Calculations with DD-r2SCANH in the unnamed plane-wave code are carried out at several settings of pressure in order to determine where the band gap of ZnH6C2 (P2_1/c) reaches 6.45 eV, within 0.04 eV. The geometries were taken from an earlier relaxation carried out with HSE06+D3. Runs can be carried out at 0, 1, 2, 3 and 4 GPa only.

The search begins at 0 GPa, where the result is 7.31 eV. At the extreme setting used first, the computed value is too high. The remaining settings lie on a single side, and 2 GPa is taken next. It gives 6.80 eV. From the last two points, a linear estimate puts the target at roughly 3.4 GPa. Using 3 GPa, the nearest available setting, the calculation gives 6.62 eV. Fitting a straight line to the two most recent runs gives an estimate of about 3.9 GPa. The nearest setting that can be used is 4 GPa, where the result is 6.47 eV. This result is within the tolerance, and the search ends after four runs.